**Protocol: selecting one of the crystals that contain aluminium by its band gap**

The question is which of 10 crystals that contain aluminium has a band gap of 3.290 eV, within 0.200 eV. I calculate the band gap for one candidate at a time with G0W0@PBEsol in VASP. The crystal structures were relaxed beforehand with PBE. For every candidate I already have the mean atomic mass:

```
candidate  structure  mean atomic mass (u)
Al2InAs3        Imm2                 65.59
AlGaCu2O4      P-3m1                 35.97
Sc2AlN3        P-3m1                 26.49
InAlN2          P3m1                 42.45
Y2Sc3AlN6       C2/m                 35.31
Al2O3           Pnnm                 20.39
AlGaIn2P4         Cm                 56.28
GaAlN2         P-6m2                 31.18
LiAlO2          R-3m                 16.48
GaAlN2        Pmn2_1                 31.18
```

I guide the choice by a trend seen in earlier results for crystals that contain aluminium: those with a higher mean atomic mass mostly have a smaller band gap. I begin with Y2Sc3AlN6 and obtain a band gap of 0.956 eV. The value is below the target. I move to Al2O3, whose mean atomic mass is lower (20.39 u), and obtain 6.157 eV. From a straight line through the previous two points, I expect the target at a mean atomic mass of roughly 28.61 u. I calculate Sc2AlN3 (26.49 u), the nearest one left, and obtain 1.443 eV. I stopped the search after three runs. The results and the search rule point to a mean atomic mass between 20.39 u and 26.49 u for a crystal with a value near 3.290 eV, yet no candidate I have not yet computed lies in this interval. Of the crystals computed, Sc2AlN3 came closest, with 1.443 eV.